**Search over share of Hf replaced by V for a chosen lattice parameter a of Hf3NbO8 (C222)**

The lattice parameter a of Hf3NbO8 (C222) was to be brought to 5.50 Å, within 0.02 Å, by choosing the share of Hf replaced by V. Each run used PBEsol in VASP. Runs were possible only at 0, 33.3, 66.7 and 100 %.

A first calculation at 33.3 % returned 5.54 Å. The value was above the target. With a single run the direction was unknown, so a second run followed at 66.7 %, giving 5.44 Å. No setting met the tolerance. The target of 5.50 Å lay between the results for 33.3 % and 66.7 %, two neighbouring settings, but neither result came within the tolerance. The closest was 33.3 %, at 5.54 Å. A linear interpolation between the two results reached the target at about 47 %.